At which biaxial strain in the (001) plane does the volume per atom of Mg2Zn2TeSeS2 (P1) reach 24.31 Å³, within 0.04 Å³? To answer this, calculations with PBE in VASP are run at several settings. The calculations, however, can only be carried out at -3, -2, -1 and 0 %, and at no other settings.

At 0 %, the initial run gives a value of 24.80 Å³. The result up to this point is too high. It is known that stretching a crystal usually gives it more volume, so the setting has to be shifted accordingly, and with -1 % the calculation gives 24.54 Å³. A linear estimate from the last two runs places the target at roughly -1.9 %, so the next run is at the nearest available setting, -2 %. It gives 24.29 Å³. That is within the tolerance around the target of 24.31 Å³, which brings the search to an end.